Search among films that contain magnesium for a given surface energy

Using r2SCAN in the unnamed plane-wave code, candidates from 11 films that contain magnesium are calculated one after another to find a surface energy of 0.243 J/m², within 0.050 J/m². From earlier calculations, the mean nearest-neighbour distances of the candidates are as follows.

```
candidate           crystal structure    film  mean nearest-neighbour distance (Å)
Mg4SiGe(101)                   P4/mmm  14.5 Å                                2.721
Mg2Si(311)               antifluorite  17.2 Å                                2.640
Mg2ZnO3(11-20)                  P-3m1   7.5 Å                                2.032
Mg2C(111)                antifluorite  12.5 Å                                2.345
MgHgTe2(11-20)                    R3m   4.6 Å                                2.737
MgCdO2(10-10)                    R-3m   3.6 Å                                2.076
Mg2Cd2HgTeSe4(100)                 C2   4.8 Å                                2.526
Mg2ZnCd2S5(100)                  Imm2   6.0 Å                                2.395
MgSc2N(10-10)                P6_3/mmc   8.3 Å                                2.383
Mg2Ge(311)               antifluorite   5.8 Å                                2.560
Mg2Hg2SeS3(11-20)                 R3m   4.2 Å                                2.392
```

In earlier results for films that contain magnesium, the surface energy is mostly lower where the mean nearest-neighbour distance is larger. This is used to choose the next candidate.

A first calculation, for Mg2Si(311), yields a surface energy of 1.315 J/m². Since the result is above the target, the next candidate has a larger mean nearest-neighbour distance. The choice is MgHgTe2(11-20) (2.737 Å), which gives 0.225 J/m². This crystal is the one the search was looking for, found after two runs.